Here we have 10 crystals that contain tungsten, and we want the one whose formation energy is -0.3817 eV/atom, within 0.0800 eV/atom. We'll compute formation energy candidate by candidate with optB88-vdW in SIESTA 5.4.2. The table below gives the mean atomic mass for all candidates, known in advance.

| candidate | mean atomic mass (u) |
|---|---|
| Nb3W3C5 (Cm) | 80.94 |
| ZrWTe2S2 (P-6m2) | 99.06 |
| NbAlW2 (Heusler) | 121.89 |
| W3Te4S2 (P1) | 125.12 |
| PtIrW2 (Pmm2) | 188.75 |
| TaNb2Al2W3 (C2) | 121.53 |
| TcWO6 (P4/mmm) | 47.10 |
| TaAl2W3Mo2 (C2) | 122.29 |
| ReWMoO9 (P3m1) | 50.83 |
| WMoTe2S2 (P3m1) | 99.85 |

For crystals that contain tungsten, a higher mean atomic mass has mostly gone with a higher formation energy in earlier results, so that's a useful guide here. Our first calculation is for ReWMoO9, and it gives -2.1486 eV/atom. Since the result is below the target, we pick W3Te4S2 with its higher mean atomic mass of 125.12 u. That gives -0.3102 eV/atom. That's within the tolerance of the target, so we have found our crystal.